Calculations with MACE-MPA-0 in MACE 0.3.16 were made for one candidate after another, to find among 8 crystals that contain cadmium one with a transverse speed of sound of 3.6 km/s within 0.1 km/s.

Before the search, the volume per atom of each candidate was known from earlier calculations. The values were these.

```
candidate   structure  volume per atom (Å³)
NaCdAgSiS4        I-4                23.984
Li6CdO4      P4_2/nmc                10.213
Mn3CdSe4         P3m1                27.512
Zn3CdO4         P-4m2                13.447
ScAl3Cd2O8       R-3m                11.380
CdSnS3            R-3                22.683
Cd3AsP           Cmme                25.813
Zn2CdHgS4       P-42m                23.217
```

Among crystals that contain cadmium, a larger volume per atom had mostly gone with a lower transverse speed of sound in earlier results, and the candidates were chosen accordingly.

The first candidate was CdSnS3, with a transverse speed of sound of 1.8 km/s.

This was too low, so a crystal with a smaller volume per atom came next: Li6CdO4, with 10.213 Å³. It gave 3.6 km/s.

This was the crystal that had been looked for, and the search ended.